Using PBE in Quantum ESPRESSO 7.5, I calculate the density of 9 crystals of space group P3m1 one at a time until one reaches 5.03 g/cm³ within 0.10 g/cm³. The candidates and their known mean atomic mass are as follows.

```
candidate,mean atomic mass (u)
La2YAlO6,49.0
InBAsP,57.9
TaGe2Sn,111.2
ScGa2B3N6,25.1
ZrHfCO,74.4
SiGe3O8,31.2
TaNb5N6,60.8
BeCdHgTe3,117.5
Mg2ZnCdO4,36.3
```

In earlier results for crystals of space group P3m1, the density was mostly higher when the mean atomic mass was higher. This guides the search.

1. First I calculate SiGe3O8 and get 2.55 g/cm³.
2. That is too low, so I take a crystal with a higher mean atomic mass next: TaNb5N6, whose mean atomic mass is 60.8 u. It gives 7.63 g/cm³.
3. From the last two results, a linear estimate puts the target at a mean atomic mass of about 45.7 u. Among the remaining crystals, La2YAlO6 is closest with 49.0 u. It gives 5.79 g/cm³.
4. A straight line through the last two results puts the target at a mean atomic mass of about 44.1 u. Of the candidates left, Mg2ZnCdO4 comes nearest, with 36.3 u, and it gives 4.51 g/cm³.

After four runs, I stopped the search at this point. The results so far and the rule guiding the search place the wanted crystal at a mean atomic mass between 36.3 u and 49.0 u, yet none of the candidates I have not tried falls in that interval. The closest result was that of Mg2ZnCdO4, at 4.51 g/cm³.